This search covers 8 crystals of space group P-6m2. The target is a density of states near the Fermi level of 0.803 states/eV per atom, within 0.010 states/eV per atom. TPSS calculations in VASP are run for one candidate at a time. The geometries used here come from an earlier relaxation with PBEsol. The table below lists the mean atomic mass of each candidate, which is already known.

<table>
<tr><th>candidate</th><th>mean atomic mass (u)</th></tr>
<tr><td>V6GePb</td><td>73</td></tr>
<tr><td>Sc2CuGeN4</td><td>35</td></tr>
<tr><td>ZnCr4GeC2</td><td>46</td></tr>
<tr><td>VMoN2</td><td>44</td></tr>
<tr><td>TaMoN2</td><td>76</td></tr>
<tr><td>NbMoN2</td><td>54</td></tr>
<tr><td>ScTaGeO</td><td>79</td></tr>
<tr><td>ScTaNO</td><td>64</td></tr>
</table>

Within crystals of space group P-6m2, the mean atomic masses and densities of states near the Fermi level from earlier results mostly rise together. A higher mean atomic mass thus points to a higher density of states near the Fermi level. This guides which candidate is tried next.

1. The first candidate is V6GePb. Its density of states near the Fermi level comes out as 1.220 states/eV per atom.
2. The result exceeds the target. So we choose ZnCr4GeC2, whose mean atomic mass is lower at 46 u. Its result is 0.797 states/eV per atom.

This is the crystal that was looked for. No further candidates need to be checked.